Using VASP at the revTPSS level, we looked for a crystal among 8 crystals of space group P6_222 whose density is 7.366 g/cm³, within 0.300 g/cm³, one calculation at a time.

The candidates with their known mean atomic mass:

```
candidate  mean atomic mass (u)
VPb2                        155
VGa2                         63
WAs2                        111
Al2W                         79
VAs2                         67
WSi2                         80
VSi2                         36
TiO2                         27
```

The choice is guided by earlier results for crystals of space group P6_222: in these, a higher mean atomic mass usually comes with a higher density.

First up is TiO2: its density comes out at 2.188 g/cm³.

That is too low, so next is a crystal with a higher mean atomic mass: WSi2, at 80 u. It gives 10.055 g/cm³.

A linear estimate from the last two points suggests a mean atomic mass near 62 u. The closest remaining candidate is VGa2, at 63 u, giving 7.273 g/cm³.

This is the crystal sought, so the search ends here.